Exercise: at which biaxial strain in the (001) plane does the minimum direct gap of Si2GeN4 (Pm) reach 3.41 eV, within 0.02 eV? We answer this with calculations using PBE in GPAW 26.7.0. Only the following settings can be computed: -2, -1, 0, +1 and +2 %.

The first run is at 0 %. It gives 3.47 eV.

We are too high, but one run cannot show the way. The next run is at +1 %. It gives 3.37 eV.

The settings 0 % and +1 % are neighbours. The target 3.41 eV lies between their results, but neither result is within the tolerance. The closest is +1 %, with 3.37 eV. A straight line between the two results reaches the target at about +0.6 %.